The aim is to find the thickness of a film with (110) faces at which the mean nearest-neighbour distance of Co (fcc) reaches 2.358 Å within 0.002 Å. Each run uses PBEsol in VASP. Only the settings 3.7, 6.1, 8.6 and 11 Å are available for calculation.

The search starts at 11 Å, which gives 2.381 Å. A value that is too high at the end of the range leaves only one direction open. This was the case for the first run. The next run used 6.1 Å. The calculation gave 2.353 Å.

The target is bracketed by the runs at 6.1 Å and 11 Å. The run at 8.6 Å yields 2.357 Å. The target is met within the tolerance. The search ends with this run.